Among 15 crystals with the Heusler structure that contain ruthenium, which one comes to a shear modulus of 119.5 GPa, within 3.0 GPa? To find out, PBE calculations are run in GPAW, one crystal at a time.

Earlier calculations give the following values of formation energy for the candidates.

```json
[
  {"candidate": "TiTaRu2", "formation energy (eV/atom)": -0.5240},
  {"candidate": "LiGa2Ru", "formation energy (eV/atom)": -0.3370},
  {"candidate": "LiCrRu2", "formation energy (eV/atom)": 0.1095},
  {"candidate": "CoRu2Sn", "formation energy (eV/atom)": 0.1611},
  {"candidate": "FeRu2Sn", "formation energy (eV/atom)": 0.0002},
  {"candidate": "TaAlRu2", "formation energy (eV/atom)": -0.7115},
  {"candidate": "RuWSi2", "formation energy (eV/atom)": -0.1346},
  {"candidate": "Al2CoRu", "formation energy (eV/atom)": -0.6183},
  {"candidate": "LiTaRu2", "formation energy (eV/atom)": -0.1678},
  {"candidate": "RuWGe2", "formation energy (eV/atom)": 0.1978},
  {"candidate": "AlRu2Mo", "formation energy (eV/atom)": -0.2936},
  {"candidate": "V2RuW", "formation energy (eV/atom)": -0.1862},
  {"candidate": "TiAlRu2", "formation energy (eV/atom)": -0.7250},
  {"candidate": "Ru2SiGe", "formation energy (eV/atom)": -0.3973},
  {"candidate": "NbAlRu2", "formation energy (eV/atom)": -0.6420}
]
```

To choose among the candidates, we use what earlier results show for crystals with the Heusler structure that contain ruthenium: a higher formation energy mostly comes with a lower shear modulus.

The first candidate is TaAlRu2, with a shear modulus of 132.6 GPa. That is above the target, so the next candidate has a higher formation energy: TiTaRu2, at −0.5240 eV/atom. It gives 73.2 GPa. Through the last two results a straight line suggests a formation energy near −0.6701 eV/atom. NbAlRu2, at −0.6420 eV/atom, is the nearest of the remaining candidates and gives 118.4 GPa. This crystal is the one that was looked for, so the search stops here.